Aim: find among 15 crystals that contain vanadium one whose formation energy is -1.308 eV/atom, within 0.100 eV/atom. Candidates are run one by one with PBEsol in Quantum ESPRESSO 7.5. For each candidate, the mean nearest-neighbour distance from previous calculations is listed below.

| candidate | structure | mean nearest-neighbour distance (Å) |
|---|---|---|
| Ta3Nb2VN6 | P321 | 2.03 |
| YVO4 | I4_1/amd | 1.81 |
| V3Pt | Pm-3n | 2.45 |
| HfTa2V2C5 | Immm | 2.13 |
| TaVN2 | P-6m2 | 2.11 |
| TiTaVC2 | R3m | 2.10 |
| V2WMoO10 | P-4 | 1.73 |
| V2WMo | Heusler | 2.63 |
| Ti5VN6 | C2/m | 2.08 |
| V6GePb | P-6m2 | 2.59 |
| VWSi4 | I4_1/amd | 2.57 |
| TaVO5 | P4/nmm | 1.74 |
| V3Al3As8 | R3 | 2.44 |
| La6TiVO12 | P-62m | 2.10 |
| VRuSi | half-Heusler | 2.45 |

Earlier results for crystals that contain vanadium show that those with a larger mean nearest-neighbour distance mostly have a higher formation energy, which guides the choice here. We begin with VRuSi. Its formation energy is calculated as -0.250 eV/atom. As the result is above the target, the next candidate should have a smaller mean nearest-neighbour distance. HfTa2V2C5, at 2.13 Å, comes out at -0.648 eV/atom. Above target, hence a candidate with a smaller mean nearest-neighbour distance: Ti5VN6, with 2.08 Å, giving -1.836 eV/atom. Too low. Moving to a larger mean nearest-neighbour distance, we try TaVN2 (2.11 Å), which gives -1.327 eV/atom. This crystal is the one sought, and the search ends.